For TaRe (Cmmm), the strain along [010] under uniaxial stress is sought at which the density equals 19.54 g/cm³ to within 0.01 g/cm³. The runs are done with LDA in the unnamed code. Runs are available only at -0.5, 0, +0.5 and +1 %.

At +0.5 %, the first result is 19.50 g/cm³.

It is known that stretching a crystal usually lowers its density. The value so far being too low, 0 % was chosen next and gave 19.54 g/cm³. This is within the tolerance. The search ends after two runs.